### Looking through crystals that contain indium for the right shear modulus

The task here is to pick out, from 10 crystals that contain indium, one with a shear modulus of 83 GPa to within 1 GPa. The shear modulus is calculated one crystal after another, using PET-OMAD-S in UPET 0.3.1. We already have the volume per atom for all candidates from earlier calculations:

| candidate | structure | volume per atom (Å³) |
|---|---|---|
| Al3Ga6InSb2P12 | C2 | 21.51 |
| GaInS3 | R3c | 19.91 |
| InAlN2 | Pmn2_1 | 12.75 |
| GaInSbN | Pm | 21.75 |
| AlIn5Sb4As2 | Pm | 31.42 |
| GaIn4Sb2P3 | Cm | 27.50 |
| In4SbAs3 | I-42m | 29.74 |
| GaIn4As3N8 | P3m1 | 14.45 |
| YAl2In3N6 | Cm | 13.97 |
| HfInAu | half-Heusler | 21.72 |

For crystals that contain indium, previous results show the shear modulus is mostly lower where the volume per atom is larger. We use this to pick the next candidate.

Starting with GaIn4As3N8, the calculated shear modulus is 26 GPa. Too low. Going to a smaller volume per atom, I picked InAlN2 (12.75 Å³), which gives 83 GPa. That is the one. Finished after two runs.